At which pressure does the band gap of Mg3ZnO4 (P4/mmm) reach 2.94 eV, within 0.02 eV? We answer this with PBE+D3 calculations in Quantum ESPRESSO 7.5. The choice of setting is limited to 0, 2.5, 5 and 10 GPa.

At 2.5 GPa, the first run gives 2.71 eV.

The value is below the target. To find the direction, we run at 10 GPa and get 2.94 eV. This is within the tolerance, so the search ends.